**Locating the pressure at which K2BrCl (P4/mmm) reaches a set volume per atom**

For K2BrCl (P4/mmm), we look for the pressure at which the volume per atom equals 30.0 Å³ to within 0.3 Å³. Each run uses PBE in VASP 6.6.1. The available runs cover 0, 1.5, 3 and 4.5 GPa and no other settings.

The search begins at 0 GPa, which gives 35.2 Å³.

The current result is too high, and pressure lowers the volume per atom. The search accordingly continues with 3 GPa and obtains 30.5 Å³.

Going further in the same direction, the run at 4.5 GPa gives 29.1 Å³.

The search ends without a match. Settings 3 GPa and 4.5 GPa are neighbours, and their results enclose 30.0 Å³, yet both fall outside the tolerance. Closest is 3 GPa at 30.5 Å³. Linear interpolation puts the target near 3.5 GPa.